The question is which biaxial strain in the (0001) plane brings the net spin moment per atom of MnTe (NiAs type) to 1.677 μB, within 0.005 μB. Calculations with r2SCAN in GPAW answer it. The structures were relaxed beforehand with LDA. Runs are possible only at -1.2, 0, +1.2 and +2.4 %.

At 0 %, the first result is 1.625 μB. The value falls short of the target. One run cannot show which way to go. A second run at −1.2 % gives 1.582 μB. A straight line through the last two runs reaches the target near +1.5 %. The nearest available setting is +1.2 %. It gives 1.651 μB. Fitting a straight line to the last two points puts the target at about +2.1 %. The run at +2.4 %, the nearest option, gives 1.680 μB. This matches the target within the tolerance. The search ends here.